# Crystals of four elements screened by effective hole mass

The aim was to find which of 10 crystals of four elements had an effective hole mass of 0.50 mₑ, within 0.05 mₑ. The effective hole mass was calculated for one candidate at a time with PBEsol in VASP 6.6.1.

The table below lists the minimum direct gap of the candidates, taken from earlier calculations.

```
candidate	structure	minimum direct gap (eV)
ZrHf2Pb3O9	P4mm	2.6
SiGeSn2O8	Immm	1.4
CuTeCN	P6_3mc	1.4
ZrHfGe2O8	I-4m2	4.2
HfTi2Pb3O9	P4mm	1.9
Mg4HfTiS8	P222_1	1.0
HfSnN2F2	P-4m2	1.7
Ga3InB2P6	P-4m2	0.3
GaInB2N4	Amm2	1.8
MgCd5TeSe5	Cm	0.6
```

For crystals of four elements, earlier results indicated that the effective hole mass is mostly larger where the minimum direct gap is larger. This was used to pick candidates.

CuTeCN was taken as the first candidate. Its effective hole mass was 0.34 mₑ. Being too low, this pointed to a crystal with a larger minimum direct gap. The choice was GaInB2N4, with 1.8 eV, and it gave 0.50 mₑ. This was the crystal that had been looked for, and the search ended after two runs.